**Which of the point defects in crystals that contain tin has the wanted change in volume per atom**

This search goes through 10 point defects in crystals that contain tin to find a change in volume per atom of -4.1 %, within 0.2 %. We calculate the change in volume per atom with PBE+D3(BJ) in VASP for one crystal at a time.

The following table collects the distance to the site's neighbours of the candidates, as earlier calculations give it.

```
candidate   crystal structure                      defect  mean distance to neighbours (Å)
GeSn4Se5S5               P3m1                      25% Bi                             2.84
ZrSnSe2S2                  Pm   P-doped, cell of 24 atoms                             2.64
SnSeS                   P-3m1                      25% Ta                             2.58
ReMoSn2S8                Pmm2  Sb-doped, cell of 24 atoms                             2.65
TiSnTe4                  P3m1  Ga-doped, cell of 24 atoms                             2.80
WSnSe4                  P-6m2  Bi-doped, cell of 24 atoms                             2.83
Sn4SeS7                  P3m1  Cl-doped, cell of 36 atoms                             2.78
SnSe2               CdI2 type  Al-doped, cell of 27 atoms                             2.60
Sn2TeS3                  P3m1  Sb-doped, cell of 24 atoms                             2.85
Sn4Se7S                  P3m1  As-doped, cell of 36 atoms                             2.71
```

To choose among the candidates, the search uses what earlier results show for point defects in crystals that contain tin, namely that a larger distance to the site's neighbours mostly comes with a larger change in volume per atom.

1. The first candidate, Bi-doped WSnSe4, gives 1.3 %.
2. This is too high, so the next candidate has a smaller distance to the site's neighbours: SnSeS with 25% Ta, with 2.58 Å. It gives -4.1 %.

That matches the target of -4.1 %, and the search stops after two runs.